### Determination of the biaxial strain in the (001) plane at which SiGe6Sn (Cm) attains a specified mean nearest-neighbour distance

The mean nearest-neighbour distance of SiGe6Sn (Cm) is to be brought to 2.4588 Å, within 0.0020 Å, by adjusting the biaxial strain in the (001) plane. Each run is a GFN1-xTB calculation in tblite. Runs can be performed only at -3, -1.5, 0, +1.5 and +3 %.

Starting at 0 %, one obtains 2.4880 Å. The value so far is too high. Since stretching a crystal usually moves its atoms apart, the next setting is -3 %, which gives 2.4593 Å. The result meets the target within the tolerance, and the search stops here, after two runs.